Biaxial strain in the (001) plane needed for a chosen density in ScTaPb2O6 (Amm2)

We look for the biaxial strain in the (001) plane at which ScTaPb2O6 (Amm2) has a density of 8.388 g/cm³. A deviation of up to 0.020 g/cm³ is accepted. Each run is a PBE calculation with the unnamed plane-wave code. Only the settings -2, -1, 0, +1 and +2 % are available for runs.

We start at 0 %. The result is 8.601 g/cm³. So far the result is too high. From physics, stretching a crystal usually lowers its density. The next setting is chosen on the side this points to. +2 % gives 8.384 g/cm³. That is close enough to 8.388 g/cm³. We stop after two runs.